This search looks for a minimum direct gap of 5.656 eV, within 0.090 eV, among 15 crystals that contain oxygen. Each candidate is calculated in turn with PBE+D3(BJ) in VASP 6.6.1. Known values of the volume per atom, from earlier calculations, are listed for each candidate in the table.

| candidate | structure | volume per atom (Å³) |
|---|---|---|
| ZrSiGe2O8 | Pmm2 | 10.94 |
| SnO | Cmc2_1 | 17.51 |
| PdSO | R3m | 16.02 |
| SiPbO3 | Cmcm | 11.19 |
| VAsO5 | Pmn2_1 | 13.14 |
| As2IBrO2 | P4mm | 18.83 |
| LaBiS2O | P4/nmm | 22.46 |
| MgSnO3 | P4mm | 13.90 |
| CuAuO4F2 | C2 | 13.31 |
| GaCuO2 | P6_3/mmc | 11.16 |
| Hf3SnO8 | P-3m1 | 13.86 |
| H2O | C222_1 | 8.49 |
| CrMoO6 | Pm | 14.81 |
| AlBiO3 | R3c | 11.08 |
| MgGeO2 | P4mm | 14.77 |

Earlier results for crystals that contain oxygen show that a larger volume per atom mostly goes with a smaller minimum direct gap. This trend guides the choice of candidates.

The search begins with LaBiS2O. Its minimum direct gap is 0.894 eV.

The result undershoots. A smaller volume per atom should help, so we take H2O (8.49 Å³). It returns 5.685 eV.

With this result inside the tolerance, the search identifies this crystal and stops.